# Finding the biaxial strain in the (001) plane that gives PtS (P4_2/mmc) a target strain normal to the plane

The aim is to find the biaxial strain in the (001) plane at which PtS (P4_2/mmc) has a strain normal to the plane of 0.55 % to within 0.10 %, using r2SCAN in VASP. Only -1.5, -0.75, +0.75 and +1.5 % can be used as settings for the runs.

The run at +1.5 % comes out at −1.16 %. The value so far is too low. Since a crystal that is stretched in a plane usually gets thinner across it, the next run uses −0.75 %, which gives 0.60 %. Close enough to 0.55 %, so the search is complete.